We looked for the biaxial strain in the (010) plane at which the density of ZrSi (Cmcm) comes to 6.08 g/cm³, give or take 0.01 g/cm³. All runs were done with LDA in CP2K. We only have calculations at -2.25, -1.5, -0.75 and 0 %, so those are the settings to choose from.

At −1.5 %, the first result is 6.01 g/cm³. So far the result is too low. We know that stretching a crystal usually lowers its density, so the search moves to −2.25 %. That run gives 6.08 g/cm³. That is within the tolerance, so the search stops here.